Let's find, for Be (hcp), the biaxial strain in the (0001) plane at which the mean nearest-neighbour distance is 2.215 Å, allowing 0.001 Å either way. The calculations are done with PBE in SIESTA. Before guessing, remember that the setting can only be -0.8, 0, +0.8 and +1.6 %, because those are the runs we are able to do.

Our first run is at 0 %, and it returns 2.204 Å.

With the value too low, and given that stretching a crystal usually moves its atoms apart, the next setting to try is +1.6 %. It gives 2.215 Å. So we are within the tolerance of the target and can stop here.